For CuPd (CsCl type), we look for the biaxial strain in the (110) plane that gives a Drude plasma energy of 5.823 eV within 0.010 eV. The Drude plasma energy is calculated with PBEsol, using VASP. The available settings are -1.5, 0, +1.5 and +3 %. Values between them cannot be run.

The first setting tried is 0 %, which gives 5.968 eV.
The result is too high, and one point does not give a direction. A second run at -1.5 % gives 6.080 eV.
A straight line through the last two runs reaches the target at about +1.9 %. The nearest available setting is +1.5 %, and it gives 5.855 eV.
The result moved toward the target but did not reach it. So we go further, to +3 %, and get 5.821 eV.
The result meets the target of 5.823 eV within the tolerance. The search stops here.
Exactly 5.823 eV would lie at about +2.91 %, by interpolation between the runs.